The minimum direct gap of Si3Ge2O10 (C2) is to be brought to 4.413 eV, within 0.008 eV, by choosing the biaxial strain in the (001) plane. Each run is a PBE calculation in Quantum ESPRESSO 7.5. The available settings are -0.5, 0, +0.5 and +1 %. Runs cannot be performed anywhere else.

A first calculation at -0.5 % yields 4.472 eV. The first run, at the outermost setting, gave a value that is too high. With that, the search can only move in one direction. Next comes +0.5 %, with a result of 4.392 eV.

The target lies between the results at -0.5 % and +0.5 %, so we try 0 %, in between. It gives 4.431 eV. Neither 0 % nor +0.5 % gives a result within the tolerance, although the target of 4.413 eV lies between them and no setting exists in between. The closest result is that of 0 %, namely 4.431 eV. A straight line through the two results meets the target at about +0.23 %.